# The pressure at which SrTiO3 (cubic perovskite) reaches a chosen density

At which pressure does the density of SrTiO3 (cubic perovskite) reach 5.06 g/cm³, within 0.01 g/cm³? To answer this I ran calculations with PET-OMat-S in UPET. Please keep in mind that the runs are restricted to 0, 1.5, 3, 4.5 and 6 GPa.

At 0 GPa, the first calculation gave 4.97 g/cm³. With the result too low, I relied on the fact that pressure raises the density. That points towards 3 GPa, which gave 5.06 g/cm³. With this result the target is met within the tolerance, after two runs.